Question: which of 8 crystals of space group R3m that contain oxygen has a band gap of 2.1 eV, within 0.1 eV? The band gap is calculated with HSE06 in VASP, one candidate at a time. Relaxation of the structures was done earlier, with PBE+D3(BJ). Candidates and their known mean atomic mass:

| candidate | mean atomic mass (u) |
|---|---|
| CeZrS2O2 | 54.58 |
| PtSO | 81.05 |
| AlGaO3 | 28.94 |
| TaNbMo2O11 | 42.78 |
| TaMo2SbO11 | 44.71 |
| TaVW2O11 | 51.70 |
| TaVWMoO11 | 45.84 |
| TaVMo2O11 | 39.99 |

For crystals of space group R3m that contain oxygen, earlier results indicate that the band gap is mostly smaller where the mean atomic mass is higher. The search uses this to decide which candidate to try. First candidate: TaVW2O11, with 2.5 eV. That is too high. So the next candidate has a higher mean atomic mass: CeZrS2O2, with 54.58 u. It gives 2.2 eV. This crystal meets the target. Done.